We look for the biaxial strain in the (10-10) plane at which PtS2 (CdI2 type) has a strain normal to the plane of 0.679 %. A deviation of up to 0.100 % is accepted. The calculations use SCAN+rVV10 in VASP. Runs can be carried out at -3, -1.5, +1.5 and +3 % and at no other settings.

We begin with a run at +1.5 %. This gives -0.826 %. The current value is too low. From physics, a crystal that is stretched in a plane usually gets thinner across it. The search therefore moves to -3 %. This run gives 1.338 %. A straight line through the two latest runs suggests about -1.6 %. The run is made at -1.5 %, the closest available setting. It gives 0.667 %. The result lies within the tolerance. The search took three runs in total.

Here is the complete list of runs described above. They appear in the order in which they were carried out.

| strain (%) | normal strain (%) |
|---|---|
| 1.5 | -0.826 |
| -3 | 1.338 |
| -1.5 | 0.667 |